The question: which of 13 crystals of space group I4/mcm has a minimum direct gap of 1.557 eV, within 0.100 eV? The minimum direct gap is calculated with PBE in VASP, one candidate at a time. The following table lists the formation energy of the candidates. All values come from earlier calculations.

| candidate | formation energy (eV/atom) |
|---|---|
| BaHfS3 | -1.854 |
| Ba4NaSb3O | -1.306 |
| GaBiO3 | -1.407 |
| SrHfO3 | -3.403 |
| MgHfO3 | -2.887 |
| CsPbBr3 | -1.408 |
| TlSe | -0.271 |
| LaLuO3 | -3.467 |
| YAlO3 | -3.287 |
| CsPbCl3 | -1.566 |
| LiInTe2 | -0.487 |
| RbBa4Sb3O | -1.298 |
| AlGaO3 | -2.001 |

For crystals of space group I4/mcm, formation energy and minimum direct gap tend to move in opposite directions. A higher formation energy mostly means a smaller minimum direct gap. This trend steers the search.

We calculate CsPbBr3 first. Its minimum direct gap is 1.942 eV.

The last result is too high. So the next candidate has a higher formation energy: RbBa4Sb3O, at -1.298 eV/atom. It gives 1.050 eV.

Too low. The next choice is GaBiO3, whose formation energy is lower, at -1.407 eV/atom. Its result is 1.524 eV.

The target was 1.557 eV. This crystal meets it, so the search stops here.